We search 12 crystals that contain silver for an effective hole mass of 1.104 mₑ, within 0.060 mₑ, and calculate the effective hole mass for one candidate at a time with r2SCAN in VASP.

The table below lists the band gap for each candidate, taken from earlier calculations.

| candidate | band gap (eV) |
|---|---|
| ScAg2AsS4 (P2/m) | 0.4 |
| ScAgO2 (P6_3/mmc) | 2.6 |
| Ag2BiO3 (Pnn2) | 1.0 |
| Na3Ag3As2 (R-3m) | 0.5 |
| Ag2WO4 (spinel) | 2.0 |
| AgBr (rock salt) | 1.2 |
| La3AgSiS7 (P6_3) | 2.3 |
| Ag6AsPS8 (Pm) | 1.1 |
| MgAg2HgAs2S6 (P1) | 1.8 |
| TaNbAg2O6 (R32) | 1.8 |
| Ag2HgSiSe3O (Cm) | 0.4 |
| GaAgHg2Se2S2 (Fmm2) | 0.3 |

Earlier results for crystals that contain silver show that those with a larger band gap mostly have a larger effective hole mass. I use this to guide the choice.

The first candidate is Ag6AsPS8, and its effective hole mass is 0.932 mₑ.

The value falls short of the target. We therefore try AgBr, which has a larger band gap of 1.2 eV, and obtain 0.575 mₑ.

Against the rule of thumb, AgBr takes us further from the target. The band gap alone does not decide the outcome, and we go on. With the result below the target, we turn to a larger band gap. The candidate MgAg2HgAs2S6 has a band gap of 1.8 eV and gives 1.135 mₑ.

The result falls within the tolerance, so this is the crystal the search is after.